**Search over strain along [1-100] under uniaxial stress for a target minimum direct gap in ZrS2 (CdI2 type)**

At which strain along [1-100] under uniaxial stress does the minimum direct gap of ZrS2 (CdI2 type) come to 1.355 eV, within 0.007 eV? This is determined by calculations with rev-vdW-DF2 in VASP. The search is confined to 0, +0.5, +1 and +1.5 %, since runs are possible at these settings only.

The first run, at +0.5 %, gives 1.413 eV. The value exceeds the target. To establish which way to go, a run at +1 % follows. It gives 1.378 eV. Fitting a straight line to the last two results puts the target near +1.33 %. A run at +1.5 %, the nearest available setting, yields 1.342 eV. Outcome: no setting found. The results for the neighbouring settings +1 % and +1.5 % enclose the target, 1.355 eV, but each lies outside the tolerance. Of the two, +1.5 % comes closest with 1.342 eV, and interpolating linearly gives the target at roughly +1.32 %.